At what biaxial strain in the (010) plane does NiPdGe2 (Pmn2_1) reach a mean nearest-neighbour distance of 2.4362 Å, to within 0.0007 Å? Calculations with LAK in VASP can settle this. The settings available are -2.4, -1.6, -0.8 and 0 %. No other values can be run.

I started at 0 %, which gives 2.4504 Å. The value so far is too high. Since stretching a crystal usually moves its atoms apart, the next setting to try is -1.6 %, and that gives 2.4405 Å. A straight line through the last two runs reaches the target at about -2.29 %. The nearest available setting is -2.4 %, which gives 2.4366 Å. That is within the tolerance, so the search stops here.